### Finding the pressure that gives ZrRu3N4 (Cmmm) the wanted mean nearest-neighbour distance

Let's find which pressure brings the mean nearest-neighbour distance of ZrRu3N4 (Cmmm) to 2.1129 Å, within 0.0010 Å. The calculations use MACE-MPA-0 in MACE 0.3.16. Runs exist for 0, 3, 6 and 12 GPa. Those are the only settings we can pick from.

The first run, at 0 GPa, gives 2.1330 Å. The value so far is too high. We know that pressure usually brings the atoms closer together, so the next setting should lie on the side that corrects this. That points to 6 GPa, which gives 2.1225 Å.

Using a straight line through the two latest runs, we'd expect the target at about 11.5 GPa. We run the nearest setting, 12 GPa, and get 2.1123 Å. This is close enough to the target of 2.1129 Å, and we can stop.